Which of 11 crystals of space group P3m1 has a mean nearest-neighbour distance of 2.5048 Å, within 0.0300 Å? We calculate the mean nearest-neighbour distance of one candidate at a time with PBE+D3(BJ) in GPAW 26.7.0. The following table gives the known mean atomic mass of each candidate.

| candidate | mean atomic mass (u) |
|---|---|
| TaNbSeS3 | 75 |
| ZrSn2Te3Se3 | 105 |
| ZrPCl | 53 |
| Mo2Sn2SeS7 | 61 |
| AlB3AsN3 | 22 |
| ZnSnN2 | 53 |
| ZrWTeSe3 | 107 |
| GaInTeSe | 98 |
| B2SbP | 44 |
| Al2GaN3 | 28 |
| K2Al2Se3S | 50 |

Among crystals of space group P3m1, a higher mean atomic mass mostly goes with a larger mean nearest-neighbour distance, according to earlier results. The search uses this to pick its next candidate.

1. We begin with ZnSnN2, which gives 2.0440 Å.
2. Since the value lies below the target, we choose GaInTeSe for its higher mean atomic mass, 98 u. Its result is 2.6374 Å.
3. That is too high, so we pick a crystal with a lower mean atomic mass: TaNbSeS3, with 75 u. It gives 2.4869 Å.

The result meets the target of 2.5048 Å, so this crystal is the answer.